Selection from crystals that contain arsenic by estimated Vickers hardness

The estimated Vickers hardness is calculated with PET-MAD-S 1.6 in UPET 0.3.1 for one candidate at a time, until one of 14 crystals that contain arsenic gives 5.8 GPa within 0.1 GPa.

The formation energy of each candidate is known from earlier calculations and is listed below.

| candidate | formation energy (eV/atom) |
|---|---|
| Al2Ga2InAs5 (R3m) | -0.4826 |
| AlIn5SbAs3P2 (P1) | -0.3691 |
| Al4Ga2Sb5As (Cm) | -0.2838 |
| Al4SbAsP2 (Cm) | -0.5277 |
| Ga7Sb6As (R3m) | -0.2525 |
| Al2GaIn5Sb2As6 (Pm) | -0.3519 |
| In3AsP2 (Imm2) | -0.3755 |
| GaIn2As3 (I-4m2) | -0.3835 |
| GaIn2Sb2As (P3m1) | -0.2619 |
| Al4In2Sb4AsP (Cm) | -0.2739 |
| Al2BAsP2 (P3m1) | -0.3980 |
| Al5GaSb2As4 (Pmm2) | -0.4582 |
| Ga3In3AsP5 (P3m1) | -0.4002 |
| Al2In8Sb3AsP6 (Pm) | -0.3072 |

The choice is guided by a trend seen in earlier results for crystals that contain arsenic: as the formation energy rises, the estimated Vickers hardness mostly falls.

1. The first candidate is Ga3In3AsP5, with an estimated Vickers hardness of 5.6 GPa.
2. This is too low, so a crystal with a lower formation energy is taken next: Al5GaSb2As4, with -0.4582 eV/atom. It gives 5.3 GPa.
3. Al5GaSb2As4 does not follow the rule of thumb, as its result moved away from the target. The formation energy thus does not account for everything, and the search is continued. Since the value is too low, Al2Ga2InAs5 is calculated next for its lower formation energy of -0.4826 eV/atom. The result is 5.5 GPa.
4. A linear estimate from the last two results places the target near a formation energy of -0.5192 eV/atom. The closest remaining candidate, Al4SbAsP2 at -0.5277 eV/atom, yields 5.8 GPa.

The search among the crystals ends here, since this one fulfils the condition.